Screening films that contain caesium by their electron affinity

We are looking for a crystal among 10 films that contain caesium whose electron affinity is 1.520 eV to within 0.100 eV. The electron affinity is calculated for one candidate after another, using PBEsol in GPAW. The structures themselves come from an earlier relaxation with PBE, not from the method used for the properties.

We begin with what earlier calculations tell us: the band gap of every candidate, shown in the table below.

```
candidate       crystal structure                     film  band gap (eV)
CsI3(001)                    Pnma                   15.7 Å           1.79
CsInI2(10-10)               P-3m1                   13.4 Å           2.40
Cs2KI3(001)                     –  11 Å, Cs at the surface           3.84
CsRbPtCl6(110)              F-43m                    7.4 Å           2.09
CsRbICl(11-20)                R3m                    5.1 Å           3.82
Cs2PbCl6(111)               Fm-3m                   18.8 Å           1.47
CsClO3(100)                Pmn2_1                   13.1 Å           5.24
CsKBr2(11-20)                R-3m                    9.9 Å           3.79
CsTlI2(10-10)               P-3m1                   18.0 Å           2.75
Cs2O(11-20)                  R-3m                   10.6 Å           0.60
```

For films that contain caesium, earlier results show that the band gap and the electron affinity mostly move in opposite directions, so that a larger band gap goes with a smaller electron affinity. We used this trend to pick the next candidate.

First we calculate CsI3(001), which gives 4.216 eV. That lies above the target, so we move to Cs2KI3(001), which has a larger band gap of 3.84 eV. The calculation gives 1.190 eV. If the result changes linearly with the band gap through the last two points, the target lies at about 3.62 eV. We therefore take CsKBr2(11-20), whose band gap of 3.79 eV is the closest left, and get 1.690 eV. Since we are above the target, we look for a larger band gap. For CsRbICl(11-20) it is 3.82 eV, and the result is 1.534 eV. So this is the crystal that was sought, and the search ends at this point.